At which biaxial strain in the (110) plane does the strain normal to the plane of Cd2SiSnP4 (I-4) reach 2.078 %, within 0.200 %? This is answered with PBEsol calculations in the unnamed plane-wave code. The accessible settings are limited to -2.4, -1.2, +1.2 and +2.4 %, and no intermediate values can be run.

At +2.4 %, the first run gives −1.635 %.

Physically, a crystal that is stretched in a plane usually gets thinner across it. The value so far being too low, the next run uses −1.2 % and produces 0.950 %.

A straight line through the last two runs reaches the target at about −2.8 %. The nearest available setting is −2.4 %, which gives 2.002 %.

The search is complete, since this value is within the tolerance.